### Finding the biaxial strain in the (001) plane that gives Si11Ge (Cm) a chosen mean nearest-neighbour distance

At which biaxial strain in the (001) plane does the mean nearest-neighbour distance of Si11Ge (Cm) reach 2.355 Å, within 0.001 Å? Calculations with MACE-MPA-0 in MACE answer this. Calculations are available only at the following settings: -2.4, -1.6, -0.8 and 0 %.

The search begins at 0 %, where the result is 2.370 Å.
The value so far is too high. Since stretching a crystal usually moves its atoms apart, the next setting should lie on the side this indicates, so we try -1.6 %. It gives 2.354 Å.
So the answer is -1.6 %, where the value is 2.354 Å. The search needed two runs.
By interpolation between the runs, we can estimate that exactly 2.355 Å is reached at about -1.500 %.